Biaxial strain in the (010) plane as a means of setting the strain normal to the plane of SnSiO4 (Cmmm)

This entry records the search for the biaxial strain in the (010) plane at which the strain normal to the plane of SnSiO4 (Cmmm) reaches -0.34 %, within 0.03 %. Each run is a PBEsol calculation performed in VASP. Calculations are available only at the following settings: -1.5, -0.75, +0.75 and +1.5 %.

Starting at -1.5 %, the value obtained is 0.36 %. So far the result is too high. It is known that a crystal that is stretched in a plane usually gets thinner across it. The search therefore moves to -0.75 %, which yields 0.17 %. Linear estimation from the two latest results suggests a setting of about +1.26 %. The nearest one available, +1.5 %, returns -0.33 %. The deviation from the target is within the tolerance, and the search stops here.

A complete list of the runs, arranged in the order in which they were made, is given in the table below.

| strain (%) | normal strain (%) |
|---|---|
| -1.5 | 0.36 |
| -0.75 | 0.17 |
| 1.5 | -0.33 |